The question here is at which pressure the bulk modulus of BN (zinc blende) reaches 455.24 GPa, to within 4.00 GPa. We answer it with PBEsol calculations in VASP 6.6.1. Keep in mind that the search is limited to the settings 0, 5, 10 and 20 GPa, because runs can only be carried out at these.

A first run at 0 GPa returns 386.88 GPa. We started at the edge of the range of settings. That result was too low, which left only the settings on one side as candidates. Of these, 10 GPa came next, with a result of 422.82 GPa. Drawing a straight line through the last two results, we expect the target near 19.0 GPa. We take the closest setting we can, 20 GPa, and get 457.88 GPa. That is close enough to the target of 455.24 GPa, and no further runs were needed. In total the search took three runs.